Which of these 10 crystals of space group Pa-3 has a minimum optical phonon frequency of 72.3 cm⁻¹, within 4.0 cm⁻¹? We find out by calculating one candidate after another with PBEsol in VASP.

Here is the mean nearest-neighbour distance of each candidate, known from earlier calculations:

```
candidate  mean nearest-neighbour distance (Å)
MgO2                                      1.69
MgS2                                      2.25
MgTe2                                     2.82
NiAs2                                     2.37
PtSb2                                     2.68
AlAs                                      2.43
NiP2                                      2.21
AlP                                       2.33
MgSe2                                     2.49
OsTe2                                     2.65
```

Earlier results on crystals of space group Pa-3 link the two properties. Where the mean nearest-neighbour distance is larger, the minimum optical phonon frequency is mostly lower, and this guides which candidate to try. Starting with NiP2, we get a minimum optical phonon frequency of 159.6 cm⁻¹. Too high. So next a crystal with a larger mean nearest-neighbour distance: MgTe2, whose mean nearest-neighbour distance is 2.82 Å. It gives 52.9 cm⁻¹. On a straight line through the last two points, the target needs a mean nearest-neighbour distance of roughly 2.71 Å. Nearest among those left: PtSb2, at 2.68 Å. It gives 74.0 cm⁻¹. That matches the target of 72.3 cm⁻¹, so this crystal is the one, found after three runs.